# Picking from crystals of space group I-4 by minimum direct gap

Which of these 10 crystals of space group I-4 reaches a minimum direct gap of 3.3 eV within 0.1 eV? Running them in turn with PBEsol in GPAW.

The table lists the formation energy for each candidate. These values come from earlier calculations.

```
candidate   formation energy (eV/atom)
ZrSi5N8                        −1.0475
Li2CdSiSe4                     −0.7957
NaAl2AgTe4                     −0.4322
ZnCu2SiS4                      −0.5978
SnPbS4                         −0.1428
AlGa4As5                       −0.3326
GaIn2BAs4                      −0.1027
ZnIn2Te4                       −0.3234
LiZnPSe4                       −0.4795
HgAl2Se4                       −0.6743
```

Among crystals of space group I-4, earlier results link a higher formation energy to a smaller minimum direct gap in most cases. The choice follows this.

1. AlGa4As5 first. Result: 0.7 eV.
2. Too low a result points to a lower formation energy, and ZrSi5N8, at −1.0475 eV/atom, is calculated next, yielding 3.3 eV.

So this crystal meets the target of 3.3 eV. Search finished after two runs.